Finding the biaxial strain in the (100) plane at which Al3CoCu3 (Imm2) reaches a target density

The aim of this numerical experiment is to find the biaxial strain in the (100) plane at which the density of Al3CoCu3 (Imm2) reaches 6.09 g/cm³, within 0.01 g/cm³, using MACE-MPA-0 calculations in MACE. The setup permits computations at 0, +0.75, +1.5 and +2.25 %, and no further settings are included in the series.

We begin at 0 %, where the calculation yields 6.13 g/cm³. As the current result is too high and stretching a crystal usually lowers its density, the search continues on the side this indicates, with +0.75 %. That run gives 6.09 g/cm³. That is close enough to the target, so the search stops at this point, having taken two runs.